This memo describes a search for the pressure at which Mg5ZnO6 (P31m) has a lattice parameter c of 4.070 Å, with a tolerance of 0.010 Å. The calculations use PET-OMAD-S in UPET 0.3.1. Calculations are available only at the following settings: 0, 5, 10, 15 and 20 GPa.

A first calculation at 0 GPa yields 5.098 Å. At this stage the result is too high. It is known that pressure usually shortens the lattice parameters. The search therefore moves to 5 GPa, where the value is 4.949 Å. The last step went in the right direction but not far enough. The next run, at 10 GPa, gives 4.135 Å. The direction was correct but the step too short. Continuing to 15 GPa gives 4.099 Å. Drawing a straight line through the two most recent results gives an estimate of about 19.0 GPa. At 20 GPa, the nearest setting available, the value is 4.067 Å. The result agrees with the target of 4.070 Å within the tolerance, so no further runs are needed.